The question here is which pressure brings the mean nearest-neighbour distance of La2MoSbSe2 (P-4m2) to 2.945 Å within 0.002 Å, and we address it with PBE in Quantum ESPRESSO. Only the settings 0, 1, 2 and 3 GPa were available for the calculations, and any answer must be drawn from them.

A first calculation at 0 GPa gives 2.955 Å.

The value so far was too high. Because pressure usually brings the atoms closer together, the next run used 2 GPa, which gave 2.934 Å.

Following a linear estimate of about 1.0 GPa from the last two runs, we take the closest available setting, 1 GPa, which gives 2.944 Å.

The result falls within the tolerance, which ends the search after three runs.

The table below lists every run described above, in the order in which it was made.

| pressure (GPa) | mean nearest-neighbour distance (Å) |
|---|---|
| 0 | 2.955 |
| 2 | 2.934 |
| 1 | 2.944 |